Among 10 crystals that contain iron, we search for one with a mean nearest-neighbour distance of 1.947 Å within 0.020 Å, calculating each candidate separately with WC in SIESTA 5.4.2.

For every candidate, the mean atomic mass is known in advance:

| candidate | structure | mean atomic mass (u) |
|---|---|---|
| TiFe | CsCl type | 51.9 |
| FePt | CsCl type | 125.5 |
| VFeSb | half-Heusler | 76.2 |
| FeTe2 | Pnnm | 103.7 |
| Fe3CoB4 | Pm | 33.7 |
| TiFeRuBiO6 | R3 | 51.0 |
| FeRuS4 | P2/m | 47.5 |
| FeNi3 | Fm-3m | 58.0 |
| VAlFe2 | Heusler | 47.4 |
| FeCu2SnS4 | Fmm2 | 53.7 |

Here we rely on earlier results for crystals that contain iron, in which a higher mean atomic mass mostly goes together with a larger mean nearest-neighbour distance.

Starting with FeCu2SnS4, the calculation gives a mean nearest-neighbour distance of 2.294 Å. To bring the result down, the search picks a crystal with a lower mean atomic mass: VAlFe2 (47.4 u). It gives 2.449 Å. The value for VAlFe2 went the wrong way, which shows that mean atomic mass alone does not decide the outcome. We go on. To bring the value down, Fe3CoB4 is calculated (mean atomic mass 33.7 u, lower): 1.960 Å. The search ends with Fe3CoB4 at 1.960 Å, after three runs.